This section looks for a crystal among 11 crystals that contain zirconium whose effective hole mass is 0.9 mₑ, within 0.1 mₑ. Candidates are calculated one after another with r2SCAN+D3(BJ) in VASP. Earlier calculations give the band gap for every candidate, as listed here.

| candidate | structure | band gap (eV) |
|---|---|---|
| ZrNCl | R-3m | 2.1 |
| ZrHf3Se8 | C2/m | 0.7 |
| ZrPt2S6 | P-31m | 1.2 |
| ZrSn2Se3S3 | Cm | 0.7 |
| Zr2Se3S | P-3m1 | 0.7 |
| Zr2PtSnS8 | C2/m | 1.0 |
| ZrHfSe3S | C2/m | 0.6 |
| Zr2SeS3 | P-3m1 | 0.9 |
| ZrS2 | P6_3mc | 1.3 |
| ZrSnSe2S2 | P3m1 | 0.9 |
| ZrSn2SeS5 | P3m1 | 1.0 |

Earlier results for crystals that contain zirconium show that those with a larger band gap mostly have a larger effective hole mass. This guides the choice of candidates. Starting with Zr2Se3S, the calculation gives 0.6 mₑ. Too low. The search turns to ZrS2, whose band gap of 1.3 eV is larger, and finds 0.9 mₑ. That makes it the crystal sought, and the search stops after two runs.